Finding a crystal with a chosen c-axis lattice thermal conductivity at 300 K among crystals that contain silicon

Among 13 crystals that contain silicon, we want one whose c-axis lattice thermal conductivity at 300 K comes to 265.52 W/(m K), within 4.00 W/(m K). The calculations use PET-OMAD-S in UPET, one candidate at a time. Earlier calculations give us the transverse speed of sound of every candidate, listed here:

```
candidate   structure  transverse speed of sound (km/s)
CdAg2SiSe4      I-42m                             1.654
SiO2           rutile                             6.935
SiC            P6_3mc                             7.394
SiO2            I-42d                             3.670
SiSe2           I-42d                             1.923
Si9C              I-4                             5.102
Si4GeSn         I-4m2                             3.159
SiO2           P3_221                             3.974
SiGe2        I4_1/amd                             3.119
Mg3ZnSi2O8       R-3m                             4.878
Si3Ge11           R3m                             2.983
SiO2           P3_121                             3.936
Si9Ge             I-4                             4.312
```

For crystals that contain silicon, a higher transverse speed of sound mostly goes with a higher c-axis lattice thermal conductivity at 300 K, as earlier results show. That helps us decide which candidate to try. First we calculate SiO2 (rutile) and get a c-axis lattice thermal conductivity at 300 K of 111.33 W/(m K). That is too low, so next we try a crystal with a higher transverse speed of sound: SiC, whose transverse speed of sound is 7.394 km/s. It gives 267.49 W/(m K). This is the one we were after, with the target of 265.52 W/(m K) met, and the search ends after two runs.